We wish to identify which of 11 crystals of space group P-43m comes within 5.00 cm⁻¹ of a minimum optical phonon frequency of 54.09 cm⁻¹. Each candidate is calculated separately in VASP with r2SCAN.

The table below lists the mean nearest-neighbour distance of each candidate, as known from earlier calculations.

| candidate | mean nearest-neighbour distance (Å) |
|---|---|
| LuSc3N4 | 2.132 |
| Al4Sb3P | 2.523 |
| Si5Sn3 | 2.474 |
| Cu4ICl3 | 2.371 |
| In4As3P | 2.601 |
| Ga3InP4 | 2.394 |
| CdHg3Se4 | 2.669 |
| Ga4SbAs3 | 2.493 |
| Ga4SbP3 | 2.416 |
| Ga4Sb3P | 2.510 |
| Ga4PN3 | 2.036 |

For crystals of space group P-43m, earlier results suggest a simple rule: where the mean nearest-neighbour distance is larger, the minimum optical phonon frequency is mostly lower. We let this rule guide the search.

A first calculation is made for Ga4PN3. The result is 166.11 cm⁻¹. We are above the target, so we look for a larger mean nearest-neighbour distance. The choice falls on Ga4SbAs3, with 2.493 Å, which gives 75.51 cm⁻¹. A straight line through the last two results places the target at a mean nearest-neighbour distance of about 2.601 Å. Of the remaining candidates, In4As3P comes nearest, with 2.601 Å, and it gives 55.75 cm⁻¹. Its value matches the target of 54.09 cm⁻¹ within the tolerance, so this crystal is the one we sought.